## MgZnO2 (R3m): finding the pressure that gives the wanted mean nearest-neighbour distance

We want the mean nearest-neighbour distance of MgZnO2 (R3m) to be 1.952 Å, give or take 0.002 Å. The setting we change is the pressure. Each run is a PBEsol calculation in VASP. The calculations can be done at 0, 2, 4 and 8 GPa. No other settings are available.

First run: at 0 GPa, we get 1.969 Å. With the value too high, we look to what we know: pressure usually brings the atoms closer together. This points to 4 GPa, which gives 1.951 Å.

Good, that is within the tolerance. No more runs are needed. If we interpolate between the runs, the value hits exactly 1.952 Å at about 3.78 GPa.